The search looks for the biaxial strain in the (001) plane that brings the volume per atom of FeCoNiPt (Pmmm) to 11.67 Å³ within 0.01 Å³, using EAM calculations in LAMMPS. Only the settings -1, -0.5, 0, +0.5 and +1 % are available for runs.

The search starts at +1 % with a result of 11.78 Å³. With the value too high, the search moves toward 0 % because stretching a crystal usually gives it more volume. That run gives 11.73 Å³.

The last two runs give a linear estimate of about −1.20 %, so the next run is at −1 %, the nearest available setting. It gives 11.67 Å³. The tolerance is met, which completes the search after three runs.